### Target volume per atom among crystals that contain rhodium

The 11 crystals that contain rhodium are searched for a volume per atom of 13.34 Å³, within 0.10 Å³, by calculating one candidate at a time with LDA in VASP 6.6.1. The mean atomic mass of each candidate is already known:

```
candidate    structure  mean atomic mass (u)
RhSi              Pnma                  65.5
RhGe             P2_13                  87.8
InRh         CsCl type                 108.9
RhTc           WC type                 100.0
YRh2       cubic Laves                  98.2
AlRh         CsCl type                  64.9
NbRh            P4/mmm                  97.9
YRh5            P6/mmm                 100.6
PdRh              R-3m                 104.7
RhBi         NiAs type                 155.9
YbRh2      cubic Laves                 126.3
```

For crystals that contain rhodium, earlier results link a higher mean atomic mass mostly to a larger volume per atom. The search uses this to choose candidates.

Starting with AlRh gives 12.86 Å³. Too low, hence a higher mean atomic mass. RhSi, at 65.5 u, gives 13.29 Å³. With the result inside the tolerance of the target, this crystal is the one sought. The search took two runs.